Find the biaxial strain in its plane for which the density of states near the Fermi level of NiO (single layer) equals 0.613 states/eV per atom, within 0.004 states/eV per atom. The calculations use MS2 and run in GPAW 26.7.0. A calculation is possible at -1, 0, +1 and +2 %, but at no other setting.

First, a run at 0 %. This gives 0.560 states/eV per atom.

The value falls short of the target. A second point is needed to see the trend. At +2 % we get 0.528 states/eV per atom.

The last step went the wrong way. So the next run is at -1 %, on the other side. It gives 0.613 states/eV per atom.

With 0.613 states/eV per atom, the run at -1 % meets the target. The search is over after three runs.